Identifying, among crystals of space group R-3m that contain carbon, a crystal with a given density of states near the Fermi level

The question is which of 14 crystals of space group R-3m that contain carbon has a density of states near the Fermi level of 0.631 states/eV per atom, within 0.020 states/eV per atom. The density of states near the Fermi level is calculated with PBEsol in FLEUR, one candidate at a time. Before the calculations, the structures were relaxed with r2SCAN.

The table below gives the known mean atomic mass of every candidate.

```json
[
  {"candidate": "ZrTaC2", "mean atomic mass (u)": 74.0},
  {"candidate": "V2GaC", "mean atomic mass (u)": 45.9},
  {"candidate": "Ti2Ta2VC5", "mean atomic mass (u)": 56.9},
  {"candidate": "Zr3Hf2C5", "mean atomic mass (u)": 69.1},
  {"candidate": "Ta4MoC5", "mean atomic mass (u)": 88.0},
  {"candidate": "ZrVC2", "mean atomic mass (u)": 41.5},
  {"candidate": "Zr2Mo2C3N", "mean atomic mass (u)": 53.0},
  {"candidate": "Y2C", "mean atomic mass (u)": 63.3},
  {"candidate": "TaNbCN", "mean atomic mass (u)": 75.0},
  {"candidate": "ZrNbC2", "mean atomic mass (u)": 52.0},
  {"candidate": "Ti2AlC", "mean atomic mass (u)": 33.7},
  {"candidate": "Nb2BC", "mean atomic mass (u)": 52.2},
  {"candidate": "Zr2Hf2C3N", "mean atomic mass (u)": 73.7},
  {"candidate": "TaVCN", "mean atomic mass (u)": 64.5}
]
```

Among crystals of space group R-3m that contain carbon, a higher mean atomic mass has in earlier results mostly gone with a lower density of states near the Fermi level, which served as a guide in choosing the next candidate. The search begins with TaVCN, which gives 0.398 states/eV per atom. As the value is below the target, V2GaC is chosen next for its lower mean atomic mass of 45.9 u, and it gives 0.619 states/eV per atom. This crystal is therefore the one that was sought, and the search ended there.